How the pressure controls the band gap of Al2CO (P-6m2)

The target is a band gap of 3.730 eV for Al2CO (P-6m2), with a tolerance of 0.010 eV. The setting to be varied is the pressure. All runs use PBE0@PBE in GPAW. The geometries were not relaxed with the same method. They had been relaxed with PBEsol in advance. The choice of setting is limited. A run can be made at 0, 3, 6 and 9 GPa only.

The first setting is 6 GPa. It gives 3.822 eV. So far the value is too high. To learn which way to go, we calculate at 3 GPa as well. This gives 3.727 eV. That value falls within the tolerance, and the search stops here.